Among 10 crystals that contain nickel, I want the one whose maximum atomic spin moment comes to 3.79 μB within 0.10 μB. The maximum atomic spin moment is calculated with PBE in FLEUR MaX-R8.1, candidate by candidate. Before these calculations I had relaxed all crystal structures with PBEsol. Earlier calculations give the following density of states near the Fermi level for the candidates:

| candidate | structure | DOS within 0.2 eV of the Fermi level (states/eV per atom) |
|---|---|---|
| Co5Ni4Pt | P3m1 | 1.02 |
| NiCuIr | P3m1 | 1.15 |
| Fe2NiAg | P3m1 | 0.88 |
| NiCuPt | half-Heusler | 1.43 |
| Co3NiSn2 | Amm2 | 1.16 |
| AlFe3Ni3Sb | Amm2 | 0.77 |
| NiPd3 | P6_3/mmc | 1.86 |
| Mn3NiP | P4/mmm | 0.87 |
| Mn2NiSe2S | P3m1 | 0.43 |
| CoNiSi | half-Heusler | 1.47 |

In earlier results for crystals that contain nickel, densities of states near the Fermi level and maximum atomic spin moments mostly move in opposite directions, a higher density of states near the Fermi level with a smaller maximum atomic spin moment. That guides which candidate I try.

1. Run 1 is Fe2NiAg, giving 2.66 μB.
2. Since the value is too low, I pick Mn2NiSe2S, whose density of states near the Fermi level is lower at 0.43 states/eV per atom. Result: 3.84 μB.

That is the one. I stop here.